# Search for a given minimum direct gap among crystals that contain strontium

The aim is to identify, among 13 crystals that contain strontium, a crystal whose minimum direct gap is 11.72 eV within 0.30 eV. Calculations with G0W0@PBEsol in VASP are performed on one candidate at a time. The atomic positions and cell shapes were taken from earlier relaxations carried out with PBEsol.

The table below gives the mean atomic mass, known in advance, for every candidate.

| candidate | structure | mean atomic mass (u) |
|---|---|---|
| Sr4SeS3 | Pm-3m | 65.7 |
| SrCaF4 | R-3m | 33.9 |
| SrO | rock salt | 51.8 |
| SrLiAlF6 | P312 | 26.2 |
| SrLi2SnS4 | I-42m | 43.6 |
| SrC2 | C2/c | 37.2 |
| SrCa2F6 | I4/mmm | 31.3 |
| BaSrHfTiO6 | I-4 | 54.7 |
| BaSrZr2O6 | R3m | 50.3 |
| SrSe | rock salt | 83.3 |
| Sr2TiO4 | I4/mmm | 41.0 |
| SrClF | P4/nmm | 47.4 |
| SrLiAs | P-6m2 | 56.5 |

Prior results for crystals that contain strontium suggest that the minimum direct gap is mostly smaller where the mean atomic mass is higher, and the search makes use of this relation.

The initial candidate, Sr2TiO4, gives a value of 4.13 eV.

Because this value is below the target, the next calculation concerns SrLiAlF6, whose mean atomic mass is lower, at 26.2 u. It returns 11.64 eV.

The target is reached with SrLiAlF6, at 11.64 eV, after two runs in total.